We want the density of states near the Fermi level of AgW2 (CdI2 type) to equal 0.820 states/eV per atom, within 0.005 states/eV per atom. The setting we vary is the thickness of a film with (11-20) faces. Each run is an r2SCAN calculation in VASP. Before these calculations, the structures were relaxed. The method used for that step was PBE. Only the following settings can be chosen for a run: 4.6, 6.9, 9.3 and 11.6 Å.

First we try 4.6 Å. We obtain 0.897 states/eV per atom.

The first run sat at one end of the range of settings, and its result came out too high. That leaves settings on one side only. The next run, at 9.3 Å, gives 0.820 states/eV per atom. This value lies within the tolerance. The search ends after two runs.